The goal is an electron affinity of 5.237 eV for CdGeBr6 (single layer), within 0.020 eV. We look for the share of Br replaced by Cl that gives it. The runs use PBEsol in GPAW 26.7.0. The catch is that runs exist for 0, 33.3, 66.7 and 100 % and for nothing in between.

At 0 %, the first run gives 5.358 eV. With the extreme setting yielding an excessive value in the first run, the remaining candidates all lie on a single side. The subsequent calculation at 66.7 % returns 5.114 eV. The last two runs define a straight line. That line reaches the target around 33 %. So we go to 33.3 %, which gives 5.233 eV. That is close enough to the target. The search took three runs.